Finding the pressure that gives Ti3C2 (P6_3/mmc) a prescribed mean nearest-neighbour distance

The question to be answered is at which pressure the mean nearest-neighbour distance of Ti3C2 (P6_3/mmc) reaches 2.0927 Å, within 0.0010 Å. It is answered by calculations with PET-OMat-S in UPET 0.3.1. Calculations can be carried out at the following settings only: 0, 2, 4, 6 and 8 GPa.

The first run, at 0 GPa, gives 2.0961 Å. The next setting is fixed by the observation that pressure usually brings the atoms closer together. As the present value is too high, the run is made at 4 GPa. It gives 2.0848 Å. From a linear estimate based on the last two results, the target should be reached near 1.2 GPa. The run is therefore made at 2 GPa, the closest setting available, and 2.0903 Å is obtained. The target of 2.0927 Å cannot be met with the available settings. It falls between the results for the adjacent settings 0 GPa and 2 GPa, neither of which is close enough. The setting 2 GPa is the nearest, with 2.0903 Å. By straight-line interpolation, the target would be reached at about 1.2 GPa.